Which crystal, of 13 crystals of three elements, reaches a minimum optical phonon frequency of 121 cm⁻¹, within 5 cm⁻¹? Candidates are calculated singly with PET-OMat-S in UPET. Below is the bulk modulus for each candidate, as found in earlier calculations.

```
candidate              bulk modulus (GPa)
CoNi4Si10 (I4/m)                   143.99
CoCuAu2 (C2/m)                     138.15
BeCd2Se3 (Cc)                       51.73
AlW2N (P6_3/mmc)                   242.46
TaFeSb (half-Heusler)              174.58
FeBC (P6_3mc)                      153.14
Ru3W3P2 (Pm)                       236.48
V6GaPb (Pm-3)                      139.43
Al4SbAs3 (Pmm2)                     62.00
InNiCu (P3m1)                       94.69
Cr6GaSi (R-3m)                     146.76
Pb2SeS (R-3m)                       48.13
NiAuSn2 (P3m1)                      89.19
```

Earlier results for crystals of three elements show that those with a higher bulk modulus mostly have a higher minimum optical phonon frequency. This guides the choice of candidate.

Pb2SeS comes first. Its minimum optical phonon frequency is 31 cm⁻¹.

Below the target. TaFeSb has a higher bulk modulus, 174.58 GPa, and gives 174 cm⁻¹.

By a straight line through the two latest results, the target lies near a bulk modulus of 127.71 GPa. CoCuAu2, at 138.15 GPa, is nearest and gives 83 cm⁻¹.

The last two results, joined by a straight line, reach the target at a bulk modulus of about 153.36 GPa. Of those left, FeBC (153.14 GPa) is closest. It gives 97 cm⁻¹.

After four runs, no match has been found. The results and the guiding rule place the bulk modulus of the wanted crystal between 153.14 GPa and 174.58 GPa, but no untried candidate lies in that interval. The nearest value came from FeBC: 97 cm⁻¹.